Searching crystals that contain silicon for a given volume per atom

Problem: find a crystal among 14 crystals that contain silicon with a volume per atom of 17.189 Å³, within 0.200 Å³. Method: calculate the volume per atom with MACE-MPA-0 in MACE, candidate by candidate. Below, each candidate is listed with its mean atomic mass, which is known beforehand.

| candidate | structure | mean atomic mass (u) |
|---|---|---|
| TaSi8SnC10 | Pm | 32 |
| Ba2SrSi6N2O12 | P3 | 33 |
| Si5GeSnC5 | P3m1 | 33 |
| TiNbSiC | P4/mmm | 45 |
| Si7C | P3m1 | 26 |
| Ni2Ru2Si3Ge | Pm | 60 |
| Cr3MoSi4 | R3 | 46 |
| Si3Ge3Sn4 | Imm2 | 78 |
| ScHfSi | P6_3/mmc | 84 |
| Pt6Si3Ge | C2/m | 133 |
| NbWSi4 | C2/m | 65 |
| Si2Sn2SO7 | Cm | 36 |
| Zr6HfTaSi8 | Pm | 71 |
| PtIrSiGe | P2_1/m | 122 |

For crystals that contain silicon, earlier results show that mean atomic mass and volume per atom mostly rise together: a higher mean atomic mass usually means a larger volume per atom. The choice follows from this. For the first candidate, TiNbSiC, the calculation gives 13.478 Å³. The result is below the target. We therefore turn to a crystal with a higher mean atomic mass, namely Si3Ge3Sn4 (78 u), and obtain 26.757 Å³. From a straight line through the two latest results, we expect the target near a mean atomic mass of 54 u. The nearest remaining candidate is Ni2Ru2Si3Ge, with 60 u, which gives 13.356 Å³. The linear estimate from the last two results is a mean atomic mass of about 65 u. Of the crystals left, NbWSi4, at 65 u, is nearest, and it gives 14.001 Å³. This is too low, so the next candidate should have a higher mean atomic mass: Zr6HfTaSi8, with 71 u. It gives 17.216 Å³. This crystal meets the target of 17.189 Å³ within the tolerance, so it is the one we wanted.